The goal is a Debye temperature of 471.3 K, within 8.0 K. We test 9 crystals that contain oxygen one by one, using SevenNet-0 in SevenNet 0.13.0. The table lists the volume per atom of each candidate, taken from earlier calculations.

\begin{tabular}{lr}
\hline
candidate & volume per atom (Å³) \\
\hline
Li2ScInO4 (I-4m2) & 10.9 \\
CuSn2O3 (Cmm2) & 17.9 \\
ScPb2SbO6 (Fm-3m) & 13.7 \\
NbSbO5 (Cmc2\_1) & 14.7 \\
Hf2TaVO8 (Cmm2) & 12.2 \\
YScSiGeO7 (P1) & 13.0 \\
SiGeSn2O8 (Pmmm) & 10.8 \\
CaZr2PbO6 (Amm2) & 14.5 \\
LaLuYAlO6 (R3) & 13.6 \\
\hline
\end{tabular}

Earlier results for crystals that contain oxygen show that a larger volume per atom mostly goes with a lower Debye temperature. This guides the choice. For Hf2TaVO8, the first candidate, the Debye temperature is 353.7 K. Below the target, the search moves to a smaller volume per atom and takes SiGeSn2O8 (10.8 Å³). This gives 619.7 K. By a straight line through the last two points, the target lies near a volume per atom of 11.6 Å³. We take Li2ScInO4, with 10.9 Å³, and obtain 511.4 K. The search ended without a match. The results so far and the search rule place the wanted volume per atom between 10.9 Å³ and 12.2 Å³. No untried candidate falls in that range. The closest result was that of Li2ScInO4, at 511.4 K.